Finding the strain along [0001] under uniaxial stress that gives TiCrSiC (R3m) a target density

Calculations with MACE-MPA-0 in MACE 0.3.16 are used to find out at which strain along [0001] under uniaxial stress the density of TiCrSiC (R3m) equals 4.938 g/cm³, to within 0.005 g/cm³. No run can be made at settings other than -4.5, -3, -1.5 and 0 %.

The starting point is 0 %, and the result there is 4.906 g/cm³. The current result is too low. Since stretching a crystal usually lowers its density, the next setting is chosen on the side that corrects this, which is -3 %. It gives 4.972 g/cm³.

From the last two runs, a linear estimate puts the target at about -1.5 %. The run is made at -1.5 %, the nearest available setting, and gives 4.940 g/cm³. The search is complete after three runs, because this value is within the tolerance.